Here I looked for the biaxial strain in the (001) plane that gives ScGe2SbTe2 (P4mm) a volume per atom of 23.95 Å³, allowing a deviation of 0.02 Å³. All runs used PET-MAD-S 1.6 in UPET. Keep in mind that we can only run the calculations at -1, -0.5, 0, +0.5 and +1 %, so the answer has to be one of those settings.

I started at 0 %, which gives 24.06 Å³. The current result is too high, and stretching a crystal usually gives it more volume. Putting those two together, the next setting to try was −0.5 %. It gave 23.96 Å³. That is close enough to 23.95 Å³, so no further runs were needed.